# Which pressure gives CdAs2 (I4_122) the wanted elastic constant C12

This search finds the pressure that gives CdAs2 (I4_122) an elastic constant C12 of 54.08 GPa, within 1.00 GPa. Each run is a PBEsol calculation in VASP. The accessible settings are limited to 0, 1.5, 3 and 4.5 GPa.

Starting at 1.5 GPa, the value is 46.81 GPa. One run cannot show the direction for a value below the target. A run at 0 GPa is added and gives 38.75 GPa. A straight line through the last two runs reaches the target at about 2.9 GPa. The nearest available setting, 3 GPa, gives 54.62 GPa. The result lies close enough to 54.08 GPa, within the tolerance, and the search is complete.